Using VASP with PBE, I looked for the pressure at which the lattice parameter c of Al7Pt4Ir (P2/m) came to 9.4078 Å, allowing a deviation of 0.0200 Å. I was limited to runs at 0, 4, 8 and 16 GPa, so no intermediate settings were tried.

I started at 4 GPa, which gave 9.4785 Å.

Since pressure usually shortens the lattice parameters and the current value was too high, the next run went to 16 GPa. That run gave 9.2672 Å.

Drawing a straight line through the last two results put the target at roughly 8.0 GPa, so I ran the closest available setting, 8 GPa. It gave 9.3968 Å.

That was within the tolerance of the target, so the search stopped there.